### Screening crystals that contain germanium for a target bulk modulus

Among 11 crystals that contain germanium, one with a bulk modulus of 61 GPa (tolerance 7 GPa) is sought. Candidates are calculated one after the other with PBEsol in VASP. For each candidate, the volume per atom is already known from previous calculations. The values are:

| candidate | structure | volume per atom (Å³) |
|---|---|---|
| ZnCoRuGe | F-43m | 12.3 |
| W2Si3Ge | Amm2 | 13.8 |
| Li4Al4SiGe3 | P-43m | 17.5 |
| Sr3Ga3SiGe2H3 | R3 | 18.4 |
| Ge4TeSe3 | R3m | 23.1 |
| Si2GeSnO8 | Imm2 | 9.3 |
| SiGe5 | I-4m2 | 22.3 |
| GeSiC2 | P-4m2 | 11.1 |
| HfSiGe2O8 | Cmmm | 9.7 |
| BaSr2Al3Ge3H3 | R3 | 19.4 |
| Si2GeSnO8 | C2/m | 9.3 |

Earlier results for crystals that contain germanium show that those with a larger volume per atom mostly have a lower bulk modulus. This guides the choice of the next candidate. Starting with GeSiC2, we obtain a bulk modulus of 204 GPa. Since the value is too high, the next candidate is BaSr2Al3Ge3H3, with a larger volume per atom of 19.4 Å³. Its result is 52 GPa. From a linear estimate through the last two results, the target lies near a volume per atom of 18.9 Å³. The closest remaining candidate is Sr3Ga3SiGe2H3, at 18.4 Å³, which gives 53 GPa. The result lies below the target. We therefore move to a smaller volume per atom and calculate Li4Al4SiGe3 (17.5 Å³), which yields 62 GPa. This crystal is the one sought, and the search ends with four runs in total.